## Finding the biaxial strain in the (0001) plane that gives BN (P6_3/mmc) a chosen volume per atom

Our goal: tune the biaxial strain in the (0001) plane until the volume per atom of BN (P6_3/mmc) comes to 8.28 Å³, to within 0.03 Å³. Each run is a vdW-DF-cx calculation done in VASP 6.6.1. The settings we can run are -3, -2, -1 and 0 %, and those are the only ones available to us.

First we try 0 %. The result is 8.76 Å³.

The value so far is too high. We know that stretching a crystal usually gives it more volume, so the next setting should be on the side this points to. That is -2 %, and it gives 8.43 Å³.

If we draw a straight line through the last two points, it hits the target near -2.9 %. So we run at -3 %, the closest available setting, and get 8.26 Å³.

That falls within the tolerance, so we are done.